Question: at which pressure does Al3Cu3Ag2 (C2/m) reach a lattice parameter a of 9.4208 Å, to within 0.0090 Å? The answer comes from PET-OMat-S calculations run in UPET. Runs exist for 0, 2, 4 and 6 GPa and for no other settings.

The first run, at 0 GPa, gives 9.4853 Å. So far the result is too high. We know that pressure usually shortens the lattice parameters, so the search moves to 2 GPa. That run gives 9.4198 Å. This is close enough to the target of 9.4208 Å, and the search ends after two runs. Between the runs, an interpolated estimate for exactly 9.4208 Å is about 1.97 GPa.